For InAlN2 (P3m1), the strain along [0001] under uniaxial stress giving a band gap of 0.657 eV within 0.020 eV is sought through PBEsol calculations in the unnamed plane-wave code. We considered exclusively the values -3, -1.5, 0, +1.5 and +3 %.

Initially, at +3 %, the value is 0.416 eV.
Here the first setting, taken from one end of the range, gave too low a result. Consequently, the search moves to +1.5 %, which gives 0.538 eV.
A straight line through the last two runs reaches the target near 0.0 %. The nearest available setting, 0 %, gives 0.649 eV.
This lies within the tolerance of the target, so the search ends after three runs.